Adjusting the pressure to set the bulk modulus of PbS (rock salt)

The task here is to find the pressure at which the bulk modulus of PbS (rock salt) comes to 66.96 GPa, within 0.90 GPa. We answer it by calculation with LDA in Quantum ESPRESSO. We are restricted to the settings 0, 1, 2 and 3 GPa, since these are the only ones for which calculations can be run.

At 0 GPa, the starting point, the result is 65.18 GPa.

The first run used a setting at one end of the available range, and its value came out too low. Only the settings on one side of it therefore remain, and the next is 1 GPa, which gives 69.70 GPa.

The search ends without a setting that meets the tolerance. The neighbouring settings 0 GPa and 1 GPa give results on either side of 66.96 GPa, and of these 0 GPa comes closest, with 65.18 GPa. Interpolating linearly between them places the target at about 0.4 GPa.